Screening crystals of space group P4/mmm that contain chlorine for a target elastic constant C13

Candidates: 9 crystals of space group P4/mmm that contain chlorine. Target elastic constant C13 6.43 GPa ± 0.90 GPa. One calculation per candidate, MACE-MPA-0+D3(BJ), MACE 0.3.16.

Formation energy for each candidate, from earlier calculations:

\begin{tabular}{lr}
\hline
candidate & formation energy (eV/atom) \\
\hline
LiAgCl2 & -1.26 \\
CsRbPb2Cl6 & -1.69 \\
Cs2BaPbCl6 & -2.09 \\
SrCaPCl & -1.74 \\
NaAgCl2 & -1.31 \\
CsBaBr2Cl & -2.32 \\
CuAgCl2 & -0.39 \\
CsSnBr2Cl & -1.57 \\
CsPbBr2Cl & -1.61 \\
\hline
\end{tabular}

Previous results for crystals of space group P4/mmm that contain chlorine: higher formation energy, mostly higher elastic constant C13. Used to order the candidates.

Run 1, CsBaBr2Cl: elastic constant C13 2.29 GPa.

To bring the result up, Cs2BaPbCl6 is calculated next, with a higher formation energy of −2.09 eV/atom. It gives 6.19 GPa.

This crystal fits. No further candidates checked.